The goal is to find the share of Se replaced by S that brings the lattice parameter b of HfPtSe4 (single layer) to 12.0627 Å, with a tolerance of 0.0100 Å. Each run is a PET-MAD-S 1.6+D3(BJ) calculation in UPET. You can only run the calculation at the following settings: 0, 12.5, 62.5, 87.5 and 100 %.

At 100 %, the first calculation gives 12.0254 Å. With 87.5 %, the next run gives 12.0602 Å. This is the only direction left, because the first run used the last setting at one end of the range and its value was too low. This is within the tolerance, so the search ends here.